# Searching crystals that contain calcium for a target density

We screen 16 crystals that contain calcium for a density of 5.8 g/cm³, with a tolerance of 0.2 g/cm³. Each calculation uses PET-OMAD-S in UPET and treats a single candidate.

The mean atomic mass is already known for every candidate, as listed below.

```
candidate      structure  mean atomic mass (u)
Ca3Hg3As2P         P-62m                   100
CaCdO2            P4/mmm                    46
Ca2PN3              Cmce                    26
CaMoO4            I4_1/a                    33
CaAuSb      half-Heusler                   120
CaGa2S4             Cccm                    44
Ca4Te3Se           P-4m2                    78
Ca3TlCd2           P-3m1                    92
SrCa2F6           I4/mmm                    31
Ca2ZrSnS6         P2_1/c                    48
SrCa2SbN          P4/mmm                    61
Ca4BiAs             I4mm                    74
Ca5Bi3          P6_3/mcm                   103
BaCaPd4Bi4        I4/mmm                   144
Ba2CaN2           I4/mmm                    69
CaSiAsP       I2_12_12_1                    44
```

Previous results on crystals that contain calcium indicate that the density is mostly higher where the mean atomic mass is higher. The search relies on this trend. The search begins with SrCa2F6. Its density is 3.7 g/cm³. This falls short of the target. The next candidate has a higher mean atomic mass. We choose Ba2CaN2, with 69 u, which yields 4.5 g/cm³. Fitting a straight line to the last two results gives a mean atomic mass of about 131 u. Of the candidates left, CaAuSb lies closest with 120 u. The calculation returns 7.9 g/cm³. A linear estimate from the last two results suggests a mean atomic mass near 88 u. The closest remaining candidate is Ca3TlCd2, with 92 u. Its result is 5.6 g/cm³. With this result inside the tolerance, the search identifies this crystal and stops.